**Finding the biaxial strain in the (010) plane that gives SiSn (Pmma) a chosen volume per atom**

At what biaxial strain in the (010) plane does the volume per atom of SiSn (Pmma) reach 26.94 Å³, within 0.04 Å³? We answer this with calculations using GFN1-xTB in tblite. Only the following settings are available for runs: -3, -2, -1 and 0 %.

The first run, at 0 %, gives 27.22 Å³.

At this stage the value is too high. Physics helps with the next step: stretching a crystal usually gives it more volume. We therefore choose -1 %, which gives 26.96 Å³. We have reached the target of 26.94 Å³ within the tolerance, which ends the search.